# Tuning the longitudinal speed of sound of GaBP2 (R3m) through the strain along [11-20] under uniaxial stress

This study searches for the strain along [11-20] under uniaxial stress that brings the longitudinal speed of sound of GaBP2 (R3m) to 7.32 km/s, to within 0.01 km/s, using PBEsol calculations in Quantum ESPRESSO 7.5. Runs can be performed at 0, +1.5, +3 and +4.5 %, and at no settings in between.

Starting from 0 %, the first result is 7.61 km/s. The opening run sat at one end of the available settings, and the value it produced was too high. The remaining candidates all lie on one side, so +1.5 % comes next. Its result is 7.54 km/s. Moving on in the same direction, the next run at +3 % yields 7.46 km/s, as the previous step was not large enough. From the last two runs, a linear estimate puts the target at about +5.6 %. The closest setting available is +4.5 %, and there the result is 7.32 km/s. Since this falls within the tolerance, the search is finished.